The aim is to find the biaxial strain in the (001) plane that brings the volume per atom of BaS (rock salt) to 33.0 Å³, within 0.1 Å³. Each run is a PET-OMat-S+D3(BJ) calculation in UPET. For reference, the available settings are 0, +0.8, +1.6 and +2.4 %, and no others.

The search starts at 0 %, with a result of 32.6 Å³.

The value so far is too low. Since stretching a crystal usually gives it more volume, the next run moves to +1.6 %, which gives 33.5 Å³.

A linear estimate based on the two most recent runs points to about +0.71 %. Running at the nearest setting, +0.8 %, gives 33.0 Å³.

The value is now close enough to 33.0 Å³, and the search ends after three runs.

Each run mentioned above is listed here, from first to last.

```
strain (%)  volume per atom (Å³)
0                           32.6
1.6                         33.5
0.8                         33.0
```